At which pressure does the minimum direct gap of BPO4 (I-4) reach 8.4 eV, within 0.1 eV? Calculations with PBEsol in VASP 6.6.1 answer this. The available settings are 0, 4, 8 and 16 GPa, and no others.

The first run is at 0 GPa. It gives 7.5 eV. The first run sat at an end of the range. Its value was too low. So only the settings on one side are left. We try 4 GPa next and get 7.9 eV. The last two runs give a straight line. It reaches the target at about 9.0 GPa. We run at 8 GPa, the nearest setting, and get 8.2 eV. Right direction, not far enough. We continue to 16 GPa and get 8.4 eV. This meets the target 8.4 eV. No further runs are needed.